Goal: a mean nearest-neighbour distance of 2.573 Å (within 0.002 Å) for HfSeS (P3m1), to be reached by adjusting the biaxial strain in the (0001) plane. All runs used PBE+D3(BJ) in GPAW. The runs were limited to -3, -1.5, 0, +1.5 and +3 %. No other settings were possible.

Started at 0 %. Result: 2.583 Å. Result too high. Because stretching a crystal usually moves its atoms apart, the search moved to -3 %, which returned 2.561 Å.

The last two results, joined by a straight line, put the target near -1.4 %. The next run was at -1.5 %, the closest available, and gave 2.572 Å. That met the target within the tolerance. The search was closed after three runs.